# Finding the share of Sn replaced by In that gives Ge2Sn2C (Cm) a chosen lattice parameter c

Our question concerns Ge2Sn2C (Cm): which share of Sn replaced by In yields a lattice parameter c of 10.1227 Å within 0.0070 Å? We proceed by running PBE calculations in the unnamed plane-wave code. Calculations are available only at 0, 8.33, 12.5 and 25 %, so the answer has to be one of these settings.

We begin at 0 % and obtain 9.9835 Å.

Too low at the outermost setting: the remaining candidates all lie on one side. Moving to 8.33 %, we obtain 10.0334 Å.

A straight line through the last two runs reaches the target at about 23.2 %. The nearest available setting is 25 %, which gives 10.1226 Å.

That is close enough to 10.1227 Å, and the search stops after three runs.